**Screening crystals that contain magnesium by shear modulus**

Goal: among 12 crystals that contain magnesium, find one whose shear modulus is 14 GPa within 1 GPa. Method: MACE-MPA-0 calculations in MACE, one candidate after another.

Each candidate's formation energy is known from earlier calculations. The values are:

| candidate | formation energy (eV/atom) |
|---|---|
| BaMg4 (I4/mmm) | 0.0121 |
| Li2Mg2Pb2O5 (P-3m1) | -1.8148 |
| MgSe (rock salt) | -1.2459 |
| Mg3Cd3Se5S (P31m) | -0.9594 |
| CaMgSiCO6 (R3) | -2.5113 |
| Ca3MgSe4 (Imm2) | -1.7178 |
| Mg2ZnCdTe4 (Cm) | -0.6853 |
| MgZn2O3 (P6_3mc) | -1.9703 |
| Mg2GeO4 (I-42d) | -2.4469 |
| Mg2Zn2SiSnO8 (Imm2) | -2.2107 |
| K2MgO2 (Immm) | -1.6487 |
| Mg5ZnSe6 (P4/mmm) | -1.1080 |

For crystals that contain magnesium, earlier results give a useful rule: when the formation energy is higher, the shear modulus is mostly lower. The choice below follows this rule. The first calculation is for Li2Mg2Pb2O5 and gives 44 GPa. To lower the result, we choose a higher formation energy. The candidate BaMg4 (0.0121 eV/atom) gives 7 GPa. The value is short of the target, so a crystal with a lower formation energy comes next. For Mg2ZnCdTe4, with -0.6853 eV/atom, the result is 14 GPa. This crystal meets the target of 14 GPa within the tolerance. The search ends here, after three runs.